The goal is a formation energy of -0.340 eV/atom, with a tolerance of 0.060 eV/atom, among 8 crystals that contain titanium. We work through them one by one with LDA calculations in GPAW.

Earlier calculations give us the mean nearest-neighbour distance for each candidate. They are collected here:

| candidate | structure | mean nearest-neighbour distance (Å) |
|---|---|---|
| Ti4CoIr3Sb4 | P-43m | 2.5484 |
| TiB | Pnma | 2.0517 |
| TiSe2 | CdI2 type | 2.5123 |
| Ti6InPb | P-6m2 | 2.8483 |
| TiTaRuW | F-43m | 2.6849 |
| Ba2TiNbS6 | P-3m1 | 2.5988 |
| ZrTiPb2O6 | Pmm2 | 2.0161 |
| HfTiSi2 | Pmmm | 2.6592 |

Among crystals that contain titanium, a larger mean nearest-neighbour distance has mostly gone with a higher formation energy in earlier results, so we can use the mean nearest-neighbour distance as a guide.

Let's begin with Ti4CoIr3Sb4. Its formation energy is -0.790 eV/atom.

The result is below the target, so we pick a crystal with a larger mean nearest-neighbour distance, namely TiTaRuW at 2.6849 Å, and get -0.137 eV/atom.

A straight line through the last two results puts the target at a mean nearest-neighbour distance of about 2.6425 Å. Of the crystals left, HfTiSi2 comes nearest with 2.6592 Å, and it gives -0.556 eV/atom.

Think of it as an interval on the number line, from 2.6592 Å to 2.6849 Å. That's where the mean nearest-neighbour distance ought to be, given the results and the rule behind the search. Every untried candidate lies outside it. The nearest point we actually reached is TiTaRuW, at -0.137 eV/atom, so the search ends there.